At what share of Sn replaced by Si does the mean nearest-neighbour distance of Li2SnF6 (P321) come to 1.959 Å, within a tolerance of 0.010 Å? Calculations with HSE06 in the unnamed code are used to find out. For this question the available runs cover 0, 33.3, 66.7 and 100 % only.

At 66.7 %, the starting point, the calculation yields 1.813 Å. That falls short of the target, but one run alone does not reveal the direction to take. A second run at 100 % yields 1.752 Å. That moved away from the target. Going to the other side, to 33.3 %, gives 1.883 Å. That moved toward the target without reaching it. Going further, to 0 %, gives 1.960 Å. With this the result falls inside the tolerance, so no further runs are needed.